The task is to find which of 11 crystals that contain gallium has a minimum direct gap of 3.0 eV, within 0.1 eV. The minimum direct gap is calculated for one candidate at a time with PBE+D3 in SIESTA 5.4.2. The input structures were relaxed with PBEsol prior to this work. For all candidates the mean atomic mass is available in advance:

```json
[
  {"candidate": "Al5GaAs6", "structure": "Pmm2", "mean atomic mass (u)": 54.5},
  {"candidate": "GaIn3P4", "structure": "P-43m", "mean atomic mass (u)": 67.3},
  {"candidate": "AlGa2AsP2", "structure": "P3m1", "mean atomic mass (u)": 50.5},
  {"candidate": "AlGa2P3", "structure": "I-4m2", "mean atomic mass (u)": 43.2},
  {"candidate": "Al5GaSb6", "structure": "Pmm2", "mean atomic mass (u)": 77.9},
  {"candidate": "GaAlN2", "structure": "Pmn2_1", "mean atomic mass (u)": 31.2},
  {"candidate": "MgGa4CdO8", "structure": "F-43m", "mean atomic mass (u)": 38.8},
  {"candidate": "AlGa3O6", "structure": "R3", "mean atomic mass (u)": 33.2},
  {"candidate": "GaIn2As2P", "structure": "Imm2", "mean atomic mass (u)": 80.0},
  {"candidate": "GaBSbAs", "structure": "R3m", "mean atomic mass (u)": 69.3},
  {"candidate": "Ga5InP6", "structure": "Cm", "mean atomic mass (u)": 54.1}
]
```

For crystals that contain gallium, earlier results indicate that a higher mean atomic mass mostly goes with a smaller minimum direct gap. The next candidate is chosen on this basis.

1. The first candidate is MgGa4CdO8. Its minimum direct gap comes out as 2.4 eV.
2. Below target. Next is GaAlN2, with a lower mean atomic mass (31.2 u). Result: 3.0 eV.

This is the required crystal. The search is complete after two runs.